### A screen of crystals of space group R3m that contain phosphorus for a chosen minimum direct gap

We want to find which of 12 crystals of space group R3m that contain phosphorus has a minimum direct gap of 0.33 eV, within 0.05 eV. We calculate the minimum direct gap for one candidate at a time with r2SCAN in VASP 6.6.1.

Before the search, we collect the known mean atomic mass of every candidate in a table.

```
candidate	mean atomic mass (u)
Al2Ga5As4P3	56.8
In4As3P	89.4
Al2SbP	51.7
AlIn4As3P2	77.3
Ba3AsPO8	49.7
InBAsP	57.9
GaBP2	35.6
Al3B2As2P3	34.5
In7As6P	91.7
Al4P3N	26.9
In5As4P	90.5
Al5SbAs3P	51.2
```

To choose the next candidate, I rely on earlier results for crystals of space group R3m that contain phosphorus: those with a higher mean atomic mass mostly have a smaller minimum direct gap.

1. For the first candidate, Al5SbAs3P, we obtain 1.15 eV.
2. Because the result is too high, we move to a higher mean atomic mass and choose InBAsP (57.9 u). Its result is 0.32 eV.

The result falls within the tolerance, so this is the crystal the search is after.